For SiO2 (rutile), we seek the biaxial strain in the (001) plane at which the density comes to 4.21 g/cm³ within 0.01 g/cm³, using BKS calculations in LAMMPS. Calculations are available only at -2.4, -1.2, 0, +1.2 and +2.4 %, so the answer must be chosen from these settings.

A first calculation at 0 % yields 4.36 g/cm³.

Because stretching a crystal usually lowers its density, a value that is too high calls for a move to +1.2 %. That setting gives 4.29 g/cm³.

A straight line through the two latest results gives about +2.6 % for the target. The nearest available setting, +2.4 %, yields 4.21 g/cm³.

This agrees with the target of 4.21 g/cm³ within the tolerance, so the search ends after three runs.